Suppose we want the strain normal to the plane of KNbH3 (cubic perovskite) to be 2.10 %, give or take 0.20 %. What biaxial strain in the (111) plane is needed? Calculations with PET-OMAD-S, using UPET, will tell us. We are limited to a fixed set of settings here, namely -2, -1, +1 and +2 %, so no other values can be chosen.

A first run at +1 % returns -1.56 %.

With the value currently too low, we can use the fact that a crystal that is stretched in a plane usually gets thinner across it. This points us to -1 %, which gives 1.12 %.

Fitting a straight line to the last two runs puts the target at about -1.7 %. Running at the nearest available setting, -2 %, we obtain 2.03 %.

This is within the tolerance, so we can stop. At -2 % we have 2.03 %, after three runs in total.

The table below lists every run described above, in the order in which they were carried out.

| strain (%) | normal strain (%) |
|---|---|
| 1 | -1.56 |
| -1 | 1.12 |
| -2 | 2.03 |